**Matching a target substitution energy within a set of bismuth-doped crystals that contain selenium**

The 10 candidates are bismuth-doped crystals that contain selenium, and the aim is a substitution energy of 0.676 eV within 0.090 eV. Calculations use SevenNet-0 in SevenNet, one candidate per run. Values of distance to the site's neighbours from earlier calculations are given for each candidate in the table below.

```
candidate     crystal structure                             defect  mean distance to neighbours (Å)
SnSe                  rock salt         Bi-doped, cell of 32 atoms                             3.00
Mg2HgSeS2                  P3m1         Bi-doped, cell of 24 atoms                             2.79
Zn3TeSeS                   P3m1         Bi-doped, cell of 36 atoms                             2.69
HfSe2                         –  Bi-doped, sheet, cell of 36 atoms                             2.90
SnSeS                      Imma         Bi-doped, cell of 24 atoms                             2.86
ZnHgTeSe                    R3m         Bi-doped, cell of 28 atoms                             2.81
Ge3Sn3TeSe5                P3m1         Bi-doped, cell of 36 atoms                             3.12
Mg4ZnHgSe2S4                 Cm         Bi-doped, cell of 24 atoms                             2.76
Sn3Se4S2                      –  Bi-doped, sheet, cell of 27 atoms                             2.86
CdPb2SeS2                  P3m1         Bi-doped, cell of 24 atoms                             2.91
```

Among bismuth-doped crystals that contain selenium, a larger distance to the site's neighbours has mostly gone with a lower substitution energy in earlier results. The choice is guided by this.

The first candidate is Bi-doped Mg4ZnHgSe2S4, with a substitution energy of 2.513 eV.

Since the last value exceeds the target, a candidate with a larger distance to the site's neighbours is chosen. Bi-doped SnSe (3.00 Å) gives 0.296 eV.

The last two results, joined by a straight line, point to a distance to the site's neighbours of about 2.96 Å. Nearest among those left is Bi-doped CdPb2SeS2 (2.91 Å), which gives 0.294 eV.

The result for Bi-doped CdPb2SeS2 moved away from the target, against the rule of thumb. So the distance to the site's neighbours is not all that counts. The search continues. Since the last value falls short of the target, a candidate with a smaller distance to the site's neighbours is chosen. Bi-doped SnSeS (2.86 Å) gives 0.477 eV.

A linear estimate from the last two results places the target near a distance to the site's neighbours of 2.81 Å. The closest remaining candidate, Bi-doped ZnHgTeSe at 2.81 Å, gives 0.667 eV.

This crystal meets the target. The search was completed in five runs.